Which biaxial strain in its plane gives ZrPtSn2Se8 (single layer) an ionisation energy of 5.92 eV, within 0.01 eV? We answer this with PBEsol calculations in GPAW. We restrict the search to 0, +0.75, +1.5 and +2.25 %, since these are the only settings at which a run is possible.

We begin at 0 %, which gives 5.71 eV.

Our first choice is the setting at one end of the range, and the result is too low. Only one side is left to search. We continue with +0.75 %, which gives 5.78 eV.

A linear estimate from the last two runs points to about +2.25 %. We run at +2.25 %, the closest setting we have, and get 5.92 eV.

This result meets the target within the tolerance, and the search ends.

The following table gathers each of these runs in the sequence we performed them.

```
strain (%)  ionisation energy (eV)
0                             5.71
0.75                          5.78
2.25                          5.92
```